The target is a formation energy of -1.6439 eV/atom, within 0.0800 eV/atom, among 11 crystals that contain indium. Each candidate's formation energy is calculated in turn with PBEsol in CP2K 2026.2. For each candidate, the volume per atom is known from previous calculations:

| candidate | structure | volume per atom (Å³) |
|---|---|---|
| AlInO3 | I4/mcm | 10.060 |
| Sr3Al6InCd2Sb3 | P31m | 27.990 |
| RbIn6Ni4 | P-6m2 | 19.421 |
| AlInAsP | I2_12_12_1 | 24.450 |
| NbInO4 | Cmmm | 12.533 |
| RbHf2InO6 | P4/mmm | 14.837 |
| In2Ni3PBr | R3m | 16.545 |
| In8CoCuPd2 | I4/mmm | 20.790 |
| CsRbIn2Cl6 | F-43m | 32.166 |
| AlInS3 | P6_3/mmc | 20.630 |
| ZnIn2SiO6 | P-6m2 | 11.790 |

Earlier results for crystals that contain indium point to a rule that holds for most of them: a larger volume per atom goes with a higher formation energy. The candidates were picked on that basis. I started with CsRbIn2Cl6. Its formation energy comes out as -1.4748 eV/atom. The value is too high, so a smaller volume per atom is needed. Sr3Al6InCd2Sb3, at 27.990 Å³, gives -0.1550 eV/atom. Contrary to expectation from volume per atom, the result for Sr3Al6InCd2Sb3 lies further from the target. The search continues with another candidate. Since the value is too high, the next choice is In2Ni3PBr, whose volume per atom is smaller at 16.545 Å³. The result is -0.2655 eV/atom. The result is above the target, so I took AlInO3, with a smaller volume per atom of 10.060 Å³. It gives -2.1450 eV/atom. The last two results give a linear estimate of about 11.789 Å³ for the volume per atom. Among the remaining candidates, ZnIn2SiO6 is nearest at 11.790 Å³. It gives -1.6993 eV/atom. So this crystal is the one that was wanted, and no further candidates need to be checked.